In this example we search 13 crystals that contain cadmium for one with an effective electron mass of 0.044 mₑ, within 0.010 mₑ. Each candidate's effective electron mass is calculated in turn with LDA in Quantum ESPRESSO 7.5. A separate method, PBEsol, was used to relax the crystal structures before these calculations were run. The table below lists the minimum direct gap of each candidate, taken from earlier calculations.

```json
[
  {"candidate": "Cd2SeS (P-4m2)", "minimum direct gap (eV)": 0.5},
  {"candidate": "CaZn2Cd3S6 (P3m1)", "minimum direct gap (eV)": 1.2},
  {"candidate": "Be2CdN2 (P-3m1)", "minimum direct gap (eV)": 1.6},
  {"candidate": "Zn2BeCd3S6 (P3m1)", "minimum direct gap (eV)": 1.3},
  {"candidate": "MgZn2Cd3S6 (P3m1)", "minimum direct gap (eV)": 1.2},
  {"candidate": "CaCdO2 (P-3m1)", "minimum direct gap (eV)": 1.4},
  {"candidate": "ZnCd3Se4 (P-43m)", "minimum direct gap (eV)": 0.4},
  {"candidate": "ZnCd3Te4 (P-43m)", "minimum direct gap (eV)": 0.6},
  {"candidate": "CdS (P6_3mc)", "minimum direct gap (eV)": 0.8},
  {"candidate": "Zr2CdHgS6 (R32)", "minimum direct gap (eV)": 1.1},
  {"candidate": "CdSe2O5 (C2/c)", "minimum direct gap (eV)": 3.2},
  {"candidate": "ZnCdSe2 (P3m1)", "minimum direct gap (eV)": 0.5},
  {"candidate": "ZnCd3S4 (P-43m)", "minimum direct gap (eV)": 1.0}
]
```

Earlier results for crystals that contain cadmium show that those with a larger minimum direct gap mostly have a larger effective electron mass. We use this to guide our choice.

First, CdS: the calculation gives 0.098 mₑ. We are above the target, so we go to ZnCd3Te4, whose minimum direct gap is smaller at 0.6 eV. This gives 0.050 mₑ. That falls within the tolerance, so the search among the crystals is complete.